We want the share of Zn replaced by Hg at which ZnTe (zinc blende) has a Poisson's ratio of 0.31, to within 0.01. The runs use PBEsol in VASP 6.6.1. The available settings are 0, 25, 50, 75 and 100 %. There are no runs at any other setting.

At 100 %, the result is 0.35. We started at one end of the settings and landed too high. So the search continues on the only side left, with 75 %, giving 0.34. Closer, but not there yet. Further in the same direction, at 50 %, we get 0.33. Right direction, too short a step. So we go on to 25 %, which gives 0.31. Inside the tolerance. The search finishes after four runs.